### Finding the biaxial strain in the (0001) plane that gives SiPbP2 (R3m) the wanted minimum direct gap

I want to know at which biaxial strain in the (0001) plane the minimum direct gap of SiPbP2 (R3m) comes to 1.402 eV, within 0.010 eV. To find out, I run r2SCAN+rVV10 calculations in VASP. For the structures themselves I relied on a prior relaxation with PBE+D3(BJ). I can only run the calculation at the following settings: -0.8, 0, +0.8 and +1.6 %.

I start with a run at +0.8 % and obtain 1.208 eV. This falls short of the target. To learn which way the value moves, I need a second run, and at -0.8 % I get 1.399 eV. This is within the tolerance, so the search ends here.